My goal was a lattice parameter a of 3.72 Å for La2AlFeO6 (P4/mmm), within 0.01 Å, by adjusting the pressure. I did the calculations in Quantum ESPRESSO at the PBE level. Runs are possible only at 0, 5, 10 and 20 GPa.

I started at 10 GPa and got 3.77 Å.

The last result was too high, and since pressure usually shortens the lattice parameters, 20 GPa was the sensible next setting. That run gave 3.72 Å.

This meets the target of 3.72 Å within the tolerance, and I ended the search after two runs.